# Al3GaO6 (R-3): biaxial strain in the (0001) plane required for a given band gap

The aim was to find the biaxial strain in the (0001) plane at which the band gap of Al3GaO6 (R-3) reached 4.2 eV, within 0.1 eV. This was determined by calculations with WC in Quantum ESPRESSO. Before these calculations, all structures had been relaxed using PBEsol. Only the settings -2, -1, 0, +1 and +2 % were open to calculation.

At -1 %, the starting point, the result was 4.8 eV. The result was too high, and by itself it could not show the direction to take. A run at 0 % followed and gave 4.6 eV. A straight line through the last two runs reached the target at about +2.0 %. The nearest available setting, +2 %, gave 4.2 eV. This was within the tolerance, and the search ended.